Finding a match for a given band gap in films that contain lead

There are 9 films that contain lead. We need one with a band gap of 1.15 eV within 0.10 eV. Each candidate is run separately with PBE in VASP. The table lists the mean nearest-neighbour distance for each candidate, from earlier calculations.

```json
[
  {"candidate": "SnPb4Se5(11-20)", "crystal structure": "R-3m", "film": "4.4 Å", "mean nearest-neighbour distance (Å)": 2.8321},
  {"candidate": "Pb2TeS(110)", "crystal structure": "P4/mmm", "film": "9.5 Å", "mean nearest-neighbour distance (Å)": 3.0024},
  {"candidate": "LiPb(110)", "crystal structure": "CsCl type", "film": "12.4 Å", "mean nearest-neighbour distance (Å)": 3.0671},
  {"candidate": "Ba2PbO4(001)", "crystal structure": "I4/mmm", "film": "13.4 Å", "mean nearest-neighbour distance (Å)": 2.3393},
  {"candidate": "PbS(001)", "crystal structure": "rock salt", "film": "18.0 Å", "mean nearest-neighbour distance (Å)": 2.7879},
  {"candidate": "PbF2(111)", "crystal structure": "fluorite", "film": "10.4 Å", "mean nearest-neighbour distance (Å)": 2.5253},
  {"candidate": "Mg4SnPb(110)", "crystal structure": "–", "film": "10 Å, Sn at the surface", "mean nearest-neighbour distance (Å)": 2.9395},
  {"candidate": "Pb5Se4S(010)", "crystal structure": "Immm", "film": "12.4 Å", "mean nearest-neighbour distance (Å)": 2.8694},
  {"candidate": "PbCO3(010)", "crystal structure": "Pnma", "film": "10.5 Å", "mean nearest-neighbour distance (Å)": 1.5418}
]
```

In earlier results for films that contain lead, mean nearest-neighbour distance and band gap mostly move in opposite directions. A larger mean nearest-neighbour distance points to a smaller band gap. The next candidate is picked on that basis.

Run 1 is SnPb4Se5(11-20). The band gap comes out at 1.38 eV. The result is above target. We move to a larger mean nearest-neighbour distance and pick Mg4SnPb(110) (2.9395 Å). Result: 0.00 eV. Linear estimate from the last two results: mean nearest-neighbour distance near 2.8500 Å. Closest remaining candidate: Pb5Se4S(010), at 2.8694 Å. Result: 1.07 eV. This is the crystal that was looked for. The search ends after three runs.